The question here is at which pressure the basal-plane product of resistivity and mean free path of TiAl (P4/mmm) reaches 7.91 ×10⁻¹⁶ Ω m², within 0.03 ×10⁻¹⁶ Ω m². We'll answer it with vdW-DF-cx calculations in VASP 6.6.1. Keep in mind that the choices are 0, 2, 4, 6 and 8 GPa. We can't do a run at any other setting.

First try: 2 GPa, which gives 8.00 ×10⁻¹⁶ Ω m². The value is above the target, but one run doesn't tell us which way to move. At 6 GPa we get 7.73 ×10⁻¹⁶ Ω m². A linear estimate based on the last two runs says about 3.3 GPa. The nearest setting we have is 4 GPa, giving 7.86 ×10⁻¹⁶ Ω m². Neither 2 GPa nor 4 GPa gets within the tolerance of the target, even though 7.91 ×10⁻¹⁶ Ω m² falls between their results and there is no setting in between. Of the two, 4 GPa comes closest, at 7.86 ×10⁻¹⁶ Ω m². Drawing a line between them, we'd expect to reach the target near 3.3 GPa.